### Search among crystals of space group Pmm2 for a given mean nearest-neighbour distance

Which of 11 crystals of space group Pmm2 has a mean nearest-neighbour distance of 2.58 Å, within 0.03 Å? The mean nearest-neighbour distance is calculated for one candidate at a time with PBEsol in the unnamed plane-wave code.

The known mean atomic masses of the candidates are as follows.

| candidate | mean atomic mass (u) |
|---|---|
| CdPbSeS | 107.66 |
| AlInSbAs | 84.62 |
| Ni2SiGe | 54.53 |
| MnFe2Ni6Pd3 | 69.84 |
| Si5C3 | 22.06 |
| Hg4SeS3 | 122.19 |
| RbKAg8Te3Se3 | 100.45 |
| Hf4TeO7 | 79.46 |
| ErZrHf2 | 153.87 |
| AgPtW2 | 167.66 |
| In2Co3Pd3Bi2 | 114.37 |

In earlier results for crystals of space group Pmm2, those with a higher mean atomic mass have mostly shown a larger mean nearest-neighbour distance. The search makes use of this.

1. The search begins with Hf4TeO7, which gives 2.09 Å.
2. With the result below the target, ErZrHf2 follows, having a mean atomic mass of 153.87 u, which is higher. Its result is 3.14 Å.
3. A straight line through the last two results puts the target at a mean atomic mass of about 114.18 u. Of the candidates left, In2Co3Pd3Bi2 comes nearest (114.37 u), and it gives 2.53 Å.
4. From the last two results, a linear estimate suggests a mean atomic mass of about 117.61 u. The remaining candidate nearest to this is Hg4SeS3 (122.19 u), giving 2.56 Å.

That result is within the tolerance, and this crystal is therefore the one sought.